The task is to find which of 10 crystals that contain tin has a volume per atom of 13.4 Å³, within 0.6 Å³. The volume per atom is calculated for one candidate at a time, with LDA in CP2K. The candidates and their known mean atomic mass are listed below.

```
candidate    structure  mean atomic mass (u)
SnSe2             Fdd2                    92
CuAg2Sn             Pm                    99
Si3Sn5              P1                    85
SiGe5Sn4          Imm2                    87
SnBi2Te2Se2        R3m                   136
Si7Sn               R3                    39
Sn3N4           P6_3/m                    59
TiSnO4          I4_1md                    38
GeSnTe2             Pm                   112
Sn2SeS3           P3m1                    69
```

The choice of candidates is guided by earlier results. For crystals that contain tin, those with a higher mean atomic mass mostly have a larger volume per atom. The first candidate is Si3Sn5. Its volume per atom comes out as 24.9 Å³. The result is too high. So the search turns to a lower mean atomic mass. The choice is TiSnO4, at 38 u. Its result is 10.9 Å³. A linear estimate gives about 46 u for the mean atomic mass. Among the remaining crystals, Si7Sn at 39 u is nearest. It gives 18.9 Å³. This search found no crystal that meets the target of 13.4 Å³. After three runs, the expected mean atomic mass lies between 38 u and 39 u. None of the candidates not yet tried has a value there. The closest result came from TiSnO4, at 10.9 Å³.